The target is a minimum direct gap of 0.869 eV, with a tolerance of 0.040 eV. There are 11 crystals that contain selenium to choose from. Each minimum direct gap comes from a PBE+D3(BJ) calculation in GPAW.

For every candidate, the mean atomic mass is already available. The list follows.

| candidate | mean atomic mass (u) |
|---|---|
| GaInTeSe (R3m) | 97.8 |
| ZrHfSe2S2 (P2/m) | 82.0 |
| BiSb3Te4Se2 (Pm) | 124.3 |
| Mo2SeS3 (P2_1/m) | 61.2 |
| SiSeS (P3m1) | 46.4 |
| GeSbSe (Pnna) | 91.1 |
| SbAsTeSe2 (R3m) | 96.4 |
| Hg2PbSeS2 (I-4m2) | 125.2 |
| SbSeS (C2/m) | 77.6 |
| K4SrSe2F2 (P4/mmm) | 48.9 |
| CdPbSeS (P3m1) | 107.7 |

Candidates are chosen with one trend in mind. In earlier results for crystals that contain selenium, those with a higher mean atomic mass mostly show a smaller minimum direct gap.

The first candidate is Hg2PbSeS2. Its minimum direct gap comes out as 0.558 eV.

The last result is too low. A lower mean atomic mass should help, so CdPbSeS (107.7 u) is calculated. It gives 0.320 eV.

This goes against the rule of thumb. CdPbSeS moved the result away from the target. Factors other than the mean atomic mass play a part. Being below the target, the result points to a lower mean atomic mass. For SbSeS (mean atomic mass 77.6 u), the calculation gave 0.901 eV.

This crystal is the one that was searched for.